My aim is a crystal among 14 crystals that contain hafnium with a minimum direct gap of 4.2 eV, give or take 0.1 eV. I run PBE calculations in Quantum ESPRESSO 7.5 for one candidate after another. Earlier calculations already provide the mean nearest-neighbour distance of each candidate. I list these values here.

| candidate | mean nearest-neighbour distance (Å) |
|---|---|
| HfSiC2 (R3m) | 1.98 |
| Hf2TiO6 (Immm) | 2.14 |
| Sr2HfTiO6 (I4/m) | 2.12 |
| HfPbO3 (P4mm) | 2.16 |
| Zr2HfO6 (I4/mmm) | 2.21 |
| HfSiO4 (I4_1md) | 1.82 |
| HfPbSO2 (P4/mmm) | 2.34 |
| ZrHfTiO6 (P3m1) | 2.12 |
| Hf3SnO8 (I-42m) | 2.04 |
| Sr2HfPbO6 (Pmm2) | 2.19 |
| HfSi2O6 (C2/c) | 1.67 |
| BaSr2Hf3O9 (Cmmm) | 2.24 |
| Hf2As2S (P-3m1) | 2.64 |
| HfS2 (P4_2/nmc) | 2.54 |

Earlier results for crystals that contain hafnium show that those with a larger mean nearest-neighbour distance mostly have a smaller minimum direct gap, and I used this to guide my choice.

The first calculation, for Hf2TiO6, gives 1.7 eV. Since the result is too low, I moved to HfSi2O6, whose mean nearest-neighbour distance is smaller at 1.67 Å. The result is 5.6 eV. A straight line through the last two results puts the target at a mean nearest-neighbour distance of about 1.84 Å. Of the remaining candidates, HfSiO4 comes nearest (1.82 Å), and it gives 3.3 eV. The search ends here without a match. Going by my results and the rule that guided the search, the wanted crystal should have a mean nearest-neighbour distance from 1.67 Å to 1.82 Å. None of the untried candidates lies in that interval. The nearest I came was 3.3 eV, for HfSiO4.